Problem: find the strain along [100] under uniaxial stress for which the transverse strain of AlGaSbAs (Pmm2) is -0.267 %, within 0.050 %. Method: calculations with PBE, carried out in GPAW 26.7.0. Runs are possible at -2, -1, +1 and +2 % and at no other setting.

We start at -2 %. The result is 0.470 %. The value so far is too high. Since a crystal that is stretched in one direction usually shrinks across it, the next setting to try is +1 %, which gives -0.237 %. This meets the target: at +1 % we obtain -0.237 %, after two runs in total.